The question is which of 12 crystals that contain carbon has a formation energy of 0.304 eV/atom, within 0.050 eV/atom. The formation energy is calculated for one candidate at a time with PET-OMAD-S in UPET 0.3.1. For each candidate, the mean nearest-neighbour distance is already known from earlier calculations:

```
candidate  structure  mean nearest-neighbour distance (Å)
Zr2Al3C4    P6_3/mmc                                2.104
Zr3TiC4        Pm-3m                                2.295
HfVWC3          P3m1                                2.150
TaNb2WC4         R3m                                2.194
Ge2C            Imma                                1.899
Ta3PC2           R32                                2.316
Hf2NbCN2        Imm2                                2.220
Si5SnC2           Cm                                2.038
Si13C             R3                                2.190
Si4SnC            P1                                2.030
VGaGeC           R3m                                2.077
InBC        P6_3/mmc                                2.026
```

Among crystals that contain carbon, a larger mean nearest-neighbour distance has mostly gone with a lower formation energy in earlier results. The choice of candidates follows this trend.

First in line is Hf2NbCN2, whose formation energy is -1.483 eV/atom. Since the result is below the target, the next candidate has a smaller mean nearest-neighbour distance. The choice is InBC (2.026 Å), which gives 0.421 eV/atom. According to a straight line through the last two points, a mean nearest-neighbour distance of about 2.038 Å should meet the target. The closest remaining choice, Si5SnC2 at 2.038 Å, gives 0.277 eV/atom. Thus the crystal being looked for is found after three runs.